# Screening crystals that contain niobium for a wanted volume per atom

Using UPET with PET-OMAD-S, candidates among 13 crystals that contain niobium are calculated one by one until one has a volume per atom of 16.88 Å³, within 0.30 Å³.

Listed below is the mean atomic mass of every candidate, known in advance.

| candidate | mean atomic mass (u) |
|---|---|
| NbIn (CsCl type) | 104 |
| NbCu (CsCl type) | 78 |
| TaNb4C5 (C2/m) | 61 |
| Nb2SnC (P6_3/mmc) | 79 |
| Nb2SbAsO10 (Pm) | 39 |
| NbSi2SnC2 (P3m1) | 49 |
| Nb4AlC3 (P6_3/mmc) | 54 |
| TiNbMo2 (Cmmm) | 83 |
| NbAg (Cmmm) | 100 |
| NbV2As (Ama2) | 67 |
| Nb3Pb (Pm-3n) | 121 |
| NaNb4O5F (P4/mmm) | 45 |
| TaNbN2 (P-6) | 75 |

Choice of candidate uses a trend from earlier results: among crystals that contain niobium, those with a higher mean atomic mass mostly have a larger volume per atom.

1. Beginning with TaNbN2 gives 11.29 Å³.
2. The result is below target. Next comes Nb3Pb, whose mean atomic mass is higher at 121 u, and it gives 18.72 Å³.
3. A straight line through the last two results puts the target at a mean atomic mass of about 110 u. Nearest among those left is NbIn (104 u), which gives 19.14 Å³.
4. The result for NbIn moved away from the target, against the rule of thumb. So the mean atomic mass is not all that counts. To bring the value down, Nb2SnC is chosen (mean atomic mass 79 u, lower). Result: 15.55 Å³.
5. Linear estimate: target at a mean atomic mass near 88 u. Of the remaining candidates, TiNbMo2 at 83 u comes closest. Result: 15.84 Å³.
6. The result lies below the target. The next candidate therefore has a higher mean atomic mass: NbAg, at 100 u, which gives 16.92 Å³.

It meets the target of 16.88 Å³. This is the crystal sought.